Looking for a crystal with a chosen band gap among crystals of space group R3m

The question here was which of the 10 crystals of space group R3m reaches a band gap of 1.21 eV to within 0.10 eV. I used PBEsol in GPAW 26.7.0 and calculated the candidates one after the other. The atomic positions and cell shapes come from a relaxation that I had done before with LDA. The candidates and their known mean atomic mass are given in the following table.

| candidate | mean atomic mass (u) |
|---|---|
| Si3SnO8 | 27.6 |
| Si3GeO8 | 23.7 |
| BiSb | 165.4 |
| BaCaPt3O8 | 68.5 |
| Hg2AsCl | 127.9 |
| ScNbCo2Bi2 | 112.3 |
| ZrSnPb2O6 | 72.0 |
| GaAlN2 | 31.2 |
| Co3Au3Sn2 | 125.6 |
| CrAgTeSe | 91.6 |

Since earlier results for crystals of space group R3m show that a higher mean atomic mass mostly means a smaller band gap, I used the mean atomic mass to decide where to look next.

The search started with Si3SnO8, whose band gap turned out to be 3.34 eV.

Since the result was above the target, I moved to a higher mean atomic mass and tried CrAgTeSe (91.6 u), which gave 0.00 eV.

The straight line through the two most recent results meets the target at a mean atomic mass of about 68.4 u. The nearest candidate still left was BaCaPt3O8 (68.5 u), which gave 0.50 eV.

From a linear estimate based on the last two results, the target should lie near a mean atomic mass of 35.7 u. The closest remaining candidate was GaAlN2, at 31.2 u, which gave 2.91 eV.

In the end, the search gave no crystal in the range I needed. My results and the search rule placed the wanted mean atomic mass between 31.2 u and 68.5 u, and none of the candidates still open to me has a value there. The nearest result I obtained belongs to BaCaPt3O8, with 0.50 eV.